# Isotropic strain as a handle on the pressure of WC (P-6m2)

Let's find, for WC (P-6m2), the isotropic strain at which the pressure is -14.3 GPa, allowing 2.0 GPa either way. The calculations are done with r2SCAN in the unnamed plane-wave code. The runs available to us cover -3.88, -3.67, -0.89, -0.52, +1.33, +1.75 and +2.09 %, and nothing in between.

The first run, at +1.75 %, gives -18.9 GPa. With the value too low, and given that compressing the lattice raises the pressure, the next setting to try is -0.89 %. It gives 11.5 GPa. From a linear estimate based on the last two runs, the target should be near +1.35 %, so the next run is at +1.33 %, the nearest available, giving -14.8 GPa. So +1.33 % is our answer, with -14.8 GPa, found in three runs.

All the runs just described are collected below, in the order they were carried out.

\begin{tabular}{lr}
\hline
strain (\%) & pressure (GPa) \\
\hline
1.75 & -18.9 \\
-0.89 & 11.5 \\
1.33 & -14.8 \\
\hline
\end{tabular}